# Finding the pressure at which RbZr2InO6 (I-42m) reaches a target mean nearest-neighbour distance

The task is to bring the mean nearest-neighbour distance of RbZr2InO6 (I-42m) to 2.1803 Å, within 0.0010 Å, by changing the pressure. Each run is a MACE-MPA-0+D3(BJ) calculation in MACE. We can only run the calculation at 0, 2, 4 and 6 GPa. No other settings are available.

The first run, at 0 GPa, gives 2.2028 Å.

From physics we know that pressure usually brings the atoms closer together. The current value is too high, so we move to 2 GPa. The result is 2.1949 Å.

By a straight line through the last two runs, the target lies near 5.7 GPa. The nearest setting is 6 GPa. It yields 2.1803 Å.

It is within the tolerance. So three runs were enough to reach the target.

The runs are summed up in the table that follows. They appear in the order in which they were made.

```
pressure (GPa),mean nearest-neighbour distance (Å)
0,2.2028
2,2.1949
6,2.1803
```